Calculations with PBE in VASP are used to answer one question: at which biaxial strain in the (11-20) plane does AlInAsP (R3m) reach a density of 4.05 g/cm³, within 0.01 g/cm³? Not every setting can be computed. The runs are limited to -0.8, 0, +0.8 and +1.6 %.

The search begins at -0.8 %, and this run gives 4.17 g/cm³. Here the result is too high. Since stretching a crystal usually lowers its density, we can tell where to look rather than guess. The next run uses +0.8 %, and it yields 4.08 g/cm³. Drawing a straight line through the last two results, we expect the target near +1.33 %. We run at +1.6 %, the closest setting available, and obtain 4.03 g/cm³. We have now tried +0.8 % and +1.6 %, which sit next to each other among the settings. Their results lie on either side of 4.05 g/cm³, but neither is close enough. The best we can report is +1.6 %, with 4.03 g/cm³. A straight line between the two points meets the target at roughly +1.28 %.